We searched for the share of Ga replaced by In that brought the lattice parameter a of AlGa3AsP3 (R3m) to 7.21 Å, within 0.02 Å, using SevenNet-l3i5 calculations performed with SevenNet 0.13.0. The grid of settings comprised 0, 33.3, 66.7, 83.3 and 100 % only.

The first run, at 33.3 %, gave 6.94 Å.

Since the value was below the target and one run gave no indication of direction, a second calculation was performed at 83.3 %, yielding 7.15 Å.

A linear estimate from the last two runs placed the target near 98 %, so the next run was made at 100 %, the closest available setting. It gave 7.22 Å.

This agreed with the target of 7.21 Å within the tolerance, and no more runs were needed after three runs.